The aim is to find the pressure at which YTaO4 (P-4m2) has a lattice parameter c of 5.2943 Å to within 0.0100 Å. Each run is a PBE calculation in ABINIT. Only 0, 4, 8, 12 and 16 GPa can be used as settings for the runs.

Starting from 0 GPa gives 5.4352 Å.

The search moves to 8 GPa, because the value is too high and pressure usually shortens the lattice parameters. The result there is 5.3140 Å.

The last step did not go far enough. Continuing in the same direction to 12 GPa yields 5.2659 Å.

No setting meets the target. Adjacent settings 8 GPa and 12 GPa give results on either side of 5.2943 Å, neither within the tolerance. With 5.3140 Å, 8 GPa is the closer of the two. A linear estimate between them places the target at about 9.6 GPa.